## Looking for the right band gap among films that contain nitrogen

In this exercise, we search 11 films that contain nitrogen for one with a band gap of 1.16 eV, to within 0.10 eV. Each candidate is calculated separately with PBEsol in Quantum ESPRESSO.

The table below lists the mean nearest-neighbour distance for each candidate, taken from earlier calculations.

```
candidate,crystal structure,film,mean nearest-neighbour distance (Å)
HfTiN(100),Pmn2_1,6.2 Å,2.023
ZrHfN2(100),Pmmn,9.4 Å,2.169
TiNb2CN2(010),Imm2,4.3 Å,2.109
ScInN2(10-10),R-3m,5.6 Å,2.078
Zr2HfCN2(10-10),P-3m1,8.4 Å,2.137
GaN(110),zinc blende,9.6 Å,1.905
Ta3N5(001),Cmcm,10.2 Å,1.949
MgGeN2(11-20),R3m,9.6 Å,1.857
BN(10-10),wurtzite,8.8 Å,1.497
SiGeN2O(100),P2_1,9.6 Å,1.683
Li2SnN2(10-11),P-3m1,10.0 Å,1.996
```

Earlier results tell us something useful here: among films that contain nitrogen, the band gap is mostly smaller when the mean nearest-neighbour distance is larger. The choice of candidates follows this trend. We start with Zr2HfCN2(10-10). Its band gap is 0.00 eV. Since we are below the target, we move to a smaller mean nearest-neighbour distance and try Ta3N5(001), with a mean nearest-neighbour distance of 1.949 Å. This gives 1.18 eV. This is within the tolerance, so this crystal is the one we were looking for.